## Setting the density of WMoN2 (Pmma) by adjusting the biaxial strain in the (010) plane

Here I determine the biaxial strain in the (010) plane at which WMoN2 (Pmma) reaches a density of 12.2 g/cm³, within 0.1 g/cm³, by calculation with PET-OMat-S in UPET. I can only carry out calculations at -1.2, 0, +1.2 and +2.4 % and at no other setting.

At −1.2 % I obtain 12.8 g/cm³. The result is too high. I know that stretching a crystal usually lowers its density, so the next setting is 0 %. It gives 12.6 g/cm³. From the last two points, a straight line gives roughly +2.4 %. The closest setting I can use is +2.4 %, and it gives 12.2 g/cm³. With this I have met the target of 12.2 g/cm³ after three runs.